Finding the biaxial strain in the (001) plane that gives ZnSe (zinc blende) a chosen mean nearest-neighbour distance

Our task is to find the biaxial strain in the (001) plane that brings the mean nearest-neighbour distance of ZnSe (zinc blende) to 2.4991 Å, within 0.0010 Å. Each trial is a calculation with PBE, run in VASP. The available settings are limited to -2, -1, 0, +1 and +2 %. Other settings cannot be computed.

The first run, at 0 %, gives 2.4841 Å. Here the result is too low. Since stretching a crystal usually moves its atoms apart, we can tell where to look rather than guess. The next run uses +1 %, and it yields 2.4913 Å. A linear estimate from the last two runs puts the target at about +2.1 %. The closest setting we can use is +2 %, and it gives 2.4987 Å. That is close enough to 2.4991 Å, and we can stop here.